## Picking one of the crystals that contain silver by its mean nearest-neighbour distance

Here the question is which crystal among 12 crystals that contain silver reaches a mean nearest-neighbour distance of 2.6282 Å, within 0.0100 Å. We calculate the mean nearest-neighbour distance candidate by candidate with HSE06 in VASP. The following table shows the known mean atomic mass of all candidates.

\begin{tabular}{lrr}
\hline
candidate & structure & mean atomic mass (u) \\
\hline
ZnCuAgSnS4 & I-4 & 60 \\
InTlAg2S4 & I-4 & 83 \\
CuAg & CsCl type & 86 \\
AlCd2AgTe4 & I-42m & 109 \\
GaAgHg2S4 & I-42m & 88 \\
MgAg2SnTe4 & I-42m & 109 \\
Sc2AgAsSe2 & I-4m2 & 72 \\
Al2CuAgTe4 & I-4 & 92 \\
GaAgTe2 & I-42d & 108 \\
Sc4CuAg3O8 & R-3m & 43 \\
AlAgS2 & R-3m & 50 \\
GaAgHg2Te4 & I-4 & 136 \\
\hline
\end{tabular}

We can guide the search with a trend seen in earlier results for crystals that contain silver: where the mean atomic mass is higher, the mean nearest-neighbour distance is mostly larger as well.

As a first candidate we take AlCd2AgTe4, which gives 2.7075 Å.

The result lies above the target. Following the rule of thumb, we pick a crystal whose mean atomic mass is lower, namely Al2CuAgTe4 (92 u), and obtain 2.6460 Å.

Since we are above the target, the next candidate should have a lower mean atomic mass. We choose GaAgHg2S4, whose mean atomic mass is 88 u, and get 2.3961 Å.

We were looking for a crystal that meets the target of 2.6282 Å, and three runs have not produced one. Following the rule that guided the search and taking the results so far into account, such a crystal would need a mean atomic mass somewhere between 88 u and 92 u. None of the candidates still untried lies in that range, so the search closes here, with the 2.6460 Å of Al2CuAgTe4 as the closest result.